**Search among films that contain tin for a given surface energy**

One candidate at a time, PBEsol calculations in VASP give the surface energy of 10 films that contain tin, until one reaches 1.02 J/m² within 0.04 J/m². Earlier calculations give the mean nearest-neighbour distance of each candidate, listed below.

```
candidate        crystal structure   film  mean nearest-neighbour distance (Å)
SnPb4Te5(11-20)               R-3m  9.1 Å                               3.0230
Mn3Sn(0001)               P6_3/mmc  6.4 Å                               2.5306
MgCuSn(110)           half-Heusler  8.7 Å                               2.6237
SnGeSiC(11-20)                P3m1  3.7 Å                               1.9924
NiSnSb2(11-20)                 R3m  6.3 Å                               2.5860
CaSn(010)                     Cmcm  5.7 Å                               3.1007
Ni2AuSn(110)               Heusler  4.3 Å                               2.5778
ZnSnAs2(110)                 I-42d  4.1 Å                               2.4645
In3AuSn(010)                    Cm  5.2 Å                               2.9480
AuSn3(110)                  P4/mmm  6.3 Å                               2.7514
```

Among films that contain tin, a larger mean nearest-neighbour distance has mostly gone with a lower surface energy in earlier results. The search uses this as a guide.

The search begins with Mn3Sn(0001), at 1.93 J/m². To lower the result, CaSn(010) is chosen for its larger mean nearest-neighbour distance of 3.1007 Å. It gives 0.46 J/m². By a straight line through the two latest results, the target lies near a mean nearest-neighbour distance of 2.8835 Å. In3AuSn(010), at 2.9480 Å, is nearest and gives 0.60 J/m². Since the value falls short of the target, MgCuSn(110) follows, with a smaller mean nearest-neighbour distance (2.6237 Å) and a result of 1.04 J/m². This is within tolerance of the target, 1.02 J/m², so this crystal is the one sought. The search took four runs.